Goal: one of 12 crystals of space group P2 with a band gap of 5.7 eV, within 0.1 eV. Candidates are calculated singly with PBE+D3(BJ) in VASP 6.6.1. From earlier calculations I already have the formation energy for every candidate:

\begin{tabular}{lr}
\hline
candidate & formation energy (eV/atom) \\
\hline
ZrHfI8 & -1.24 \\
PdPtTe2Se2 & -0.34 \\
ZrHfCl8 & -1.93 \\
Al2AsPSe4S4 & -0.43 \\
ZrHfBr8 & -1.64 \\
VSbBr8 & -0.85 \\
ZrSnCl8 & -1.47 \\
ZrHfF8 & -3.69 \\
ZrTiI8 & -1.15 \\
HfTiBr6Cl2 & -1.59 \\
ZrHfBr4Cl4 & -1.79 \\
HfVCl8 & -1.57 \\
\hline
\end{tabular}

Earlier results for crystals of space group P2 show that those with a higher formation energy mostly have a smaller value of band gap. I use this to choose the next candidate.

My first run is for PdPtTe2Se2, and the result is 0.0 eV.

Too low, so I move to a lower formation energy and pick ZrHfF8 (-3.69 eV/atom). The result is 5.7 eV.

This crystal meets the target, and I end the search.